Among 13 crystals of space group P-43m, one with a Debye temperature of 342.4 K, within 20.0 K, is sought. The Debye temperature is obtained with SevenNet-0 in SevenNet, one candidate per run.

For each candidate, the volume per atom from earlier calculations is given below.

```
candidate  volume per atom (Å³)
SiGe7                     23.17
Mg4Se3S                   26.00
GeC7                       6.75
ZnCd3O4                   15.77
Zn4S3O                    18.00
Ga4As3P                   22.92
AlIn3P4                   24.91
Ga3InAs4                  25.16
GaB3P4                    13.54
Ga4Sb3P                   27.42
Ge3C5                     10.24
GaIn3As4                  28.15
Zn4SO3                    14.12
```

The candidates are crystals of space group P-43m. For such crystals of space group P-43m, earlier results link a larger volume per atom with a lower Debye temperature in most cases. The choice relies on this link. The first calculation, for GaB3P4, yields a Debye temperature of 486.6 K. Above target. Next is Zn4S3O, chosen for its larger volume per atom (18.00 Å³), with the result 331.5 K. This crystal meets the target, which ends the search.